Sought here is the biaxial strain in the (010) plane at which Zr3TiN4 (Pmmm) attains a strain normal to the plane of -0.6 %, within 0.1 %, as calculated with PET-OMAD-S in UPET. For this search, the permitted settings are -1.6, -0.8, +0.8 and +1.6 % and no others.

At -1.6 %, the first run gives 0.6 %. It is known that a crystal that is stretched in a plane usually gets thinner across it. As the current value is too high, the next setting is -0.8 %, and it gives 0.3 %. Drawing a straight line through the last two results puts the target near +1.60 %, so the next run is at +1.6 %. It gives -0.6 %. This lies within the tolerance, and the search ends here.